Calculations with PBEsol, performed in GPAW 26.7.0, are used to locate the pressure at which Al3Ga3Bi2Sb3As (Cm) has a band gap of 0.448 eV, within 0.007 eV. The atomic positions and cell shapes come from a prior relaxation at the PBE level. Within this study, a crystal can be computed at 0, 3, 4.5 and 6 GPa only.

At 0 GPa, the starting point, the calculation returns 0.000 eV.

Since the first run already used an extreme setting and its result came out too low, there was no choice about the direction of the next step. That step was 3 GPa, with a result of 0.284 eV.

The two latest results, joined by a straight line, suggest about 4.7 GPa. At 4.5 GPa, the closest available value, the calculation gives 0.431 eV.

The last step went the right way but not far enough, so the next run is at 6 GPa, further on. It gives 0.448 eV.

The result falls within the tolerance, which concludes the search.